The runs below search for the biaxial strain in the (010) plane that gives MnCoNiPd (Pmm2) a maximum atomic spin moment of 3.28 μB, allowing 0.01 μB either way. They were done with PBEsol in GPAW. Within this data set, results can only be looked up at -1, 0, +1 and +2 %.

Starting at 0 %, the calculation gives 3.21 μB. That is too low, but one result alone does not tell which way to move. So the next run is at +1 %, which gives 3.25 μB. The last two runs define a straight line that meets the target at about +1.7 %. The nearest setting available is +2 %, where the calculation gives 3.28 μB. This meets the target of 3.28 μB within the tolerance. The search took three runs in total.